Selecting from crystals that contain sulfur by shear modulus

Among 11 crystals that contain sulfur, we seek one with a shear modulus of 8.5 GPa ± 1.0 GPa, computing candidates in turn with PBE using VASP.

Earlier calculations give the volume per atom of each candidate:

| candidate | volume per atom (Å³) |
|---|---|
| NbAg3S4 (P-43m) | 28.2 |
| Si2TeS3 (C2) | 26.5 |
| NaSbSeS (R3m) | 24.8 |
| Y4P3S (Pm-3m) | 22.3 |
| Cs2Na2TeS (P4mm) | 36.1 |
| Zn4S3O (P-43m) | 18.0 |
| MgCd4TeS4 (I-4m2) | 27.2 |
| Si2SeS3 (C2) | 24.2 |
| K8Se3S (Pm-3m) | 37.8 |
| MgPbSeS (Pmm2) | 26.5 |
| Ca3SiS (Pm-3m) | 28.7 |

The choice is guided by earlier results for crystals that contain sulfur: those with a larger volume per atom mostly have a lower shear modulus.

MgCd4TeS4 is tried first, with a shear modulus of 16.5 GPa. To lower the result, the next candidate has a larger volume per atom: Ca3SiS at 28.7 Å³, yielding 27.9 GPa. Against the rule of thumb, the value for Ca3SiS moved away from the target. The volume per atom is therefore only a partial guide, and the search proceeds. To lower the result, the next candidate has a larger volume per atom: Cs2Na2TeS at 36.1 Å³, yielding 8.9 GPa. This crystal is the one sought, and the search ends.